Using PBE in Quantum ESPRESSO, I calculate the refractive index of 12 crystals with the fluorite structure one by one until one comes to 1.69, within 0.02. Earlier calculations give the band gap for each candidate, as listed here.

```json
[
  {"candidate": "SrBr2", "band gap (eV)": 4.135},
  {"candidate": "PbF2", "band gap (eV)": 4.432},
  {"candidate": "CaCl2", "band gap (eV)": 4.876},
  {"candidate": "BaI2", "band gap (eV)": 3.594},
  {"candidate": "SrH2", "band gap (eV)": 0.904},
  {"candidate": "CaF2", "band gap (eV)": 7.142},
  {"candidate": "BeF2", "band gap (eV)": 6.140},
  {"candidate": "BaBr2", "band gap (eV)": 4.537},
  {"candidate": "ZrO2", "band gap (eV)": 3.322},
  {"candidate": "SrF2", "band gap (eV)": 6.839},
  {"candidate": "SrCl2", "band gap (eV)": 5.239},
  {"candidate": "BaCl2", "band gap (eV)": 5.487}
]
```

In earlier results for crystals with the fluorite structure, the band gap and the refractive index mostly move in opposite directions: a larger band gap usually means a lower refractive index. I let this guide the search.

1. The first candidate is CaF2, and its refractive index comes out as 1.51.
2. Too low. The next candidate should have a smaller band gap, so I pick BaCl2 (5.487 eV), which gives 1.70.

This is the crystal I was looking for, so the search ends after two runs.